The aim is to find the biaxial strain in the (110) plane at which Lu2CdSe4 (spinel) has a band gap of 0.434 eV, to within 0.004 eV. The runs use PBEsol in GPAW. We can only run the calculations at 0, +0.5, +1 and +1.5 %.

The search opens with a run at 0 %, which gives 0.486 eV.

The value from the first run, made at the extreme setting, is too high. With only one direction left, we take +0.5 % next. The result is 0.460 eV.

Following a straight line through the two latest results, the target should lie near +1.00 %. The run at +1 %, the nearest setting, gives 0.433 eV.

That result is close enough to the target of 0.434 eV, and we stop after three runs.